In this exercise, the ionisation energy of 12 films with (100) faces is calculated candidate by candidate with LDA in GPAW, until one is found at 8.790 eV within 0.200 eV.

We begin from the values of mean nearest-neighbour distance found in earlier calculations, which are given for each candidate in the table.

| candidate | crystal structure | film | mean nearest-neighbour distance (Å) |
|---|---|---|---|
| Li2Bi2Se3S(100) | Imm2 | 8.4 Å | 2.6591 |
| RbGaF4(100) | I-4m2 | 11.1 Å | 1.9688 |
| Si3Ge2C(100) | I-4m2 | 3.6 Å | 2.0671 |
| ScIn3Te4(100) | I-42m | 4.1 Å | 2.9031 |
| Sc2GeTe2Se2(100) | Imm2 | 8.3 Å | 2.6340 |
| GeO2(100) | rutile | 6.6 Å | 1.8402 |
| HfO2(100) | P4_2/nmc | 7.1 Å | 1.9931 |
| HfSnO4(100) | Cmmm | 10.1 Å | 1.9990 |
| HfGeO4(100) | Cmmm | 6.5 Å | 1.8741 |
| BaCuTeF(100) | P4/nmm | 4.3 Å | 2.5227 |
| TiBrCl(100) | P4/nmm | 6.6 Å | 2.5706 |
| CsPbBr3(100) | I4/mcm | 4.0 Å | 2.9844 |

For films with (100) faces, earlier results indicate that the ionisation energy is mostly lower where the mean nearest-neighbour distance is larger. The choice of candidate is guided accordingly.

The search starts at ScIn3Te4(100), whose calculated ionisation energy is 5.197 eV. Since the value is too low, the next candidate should have a smaller mean nearest-neighbour distance. We choose Si3Ge2C(100) (2.0671 Å), which gives 4.451 eV. For Si3Ge2C(100), the value moved away from the target rather than toward it. The mean nearest-neighbour distance is therefore not the only factor, and the search goes on. Since the value is too low, the next candidate should have a smaller mean nearest-neighbour distance. We choose GeO2(100) (1.8402 Å), which gives 8.755 eV. The value is within the tolerance of the target, and this crystal is the one sought.